Searching over pressure for a target Fermi velocity in AlTlAs2 (P4/mmm)

I looked for the pressure at which AlTlAs2 (P4/mmm) has a Fermi velocity of 8.841 ×10⁵ m/s, allowing 0.050 ×10⁵ m/s either way, and used PBE in Elk 10.4.9 for every run. I took the crystal structures as relaxed with PBEsol and did not relax them again. Runs can be done at 0, 1.5, 3 and 4.5 GPa and at no other setting.

My first run was at 0 GPa. It gave 8.554 ×10⁵ m/s. My first run used a setting at one end of the available range, and its value was already too low. That left only the settings on one side, so I ran 3 GPa next, which gave 9.177 ×10⁵ m/s. Following a straight line through the last two runs leads to about 1.4 GPa. The nearest available setting, 1.5 GPa, gave 8.834 ×10⁵ m/s. Since this lies within the tolerance, no further runs were needed. The search took three runs in total.